At what strain along [010] under uniaxial stress does Al2In2P3N (Pmm2) have a volume per atom of 19.656 Å³, within 0.030 Å³? r2SCAN+SOC runs in the unnamed code are used to find out. At -3, -1.5, 0, +1.5 and +3 % a run is possible, and at no other setting.

Run one: 0 %, giving 19.951 Å³.

Because stretching a crystal usually gives it more volume, a value that is too high calls for a move toward −3 %. There the result is 19.667 Å³.

Close enough to 19.656 Å³. The search stops after two runs.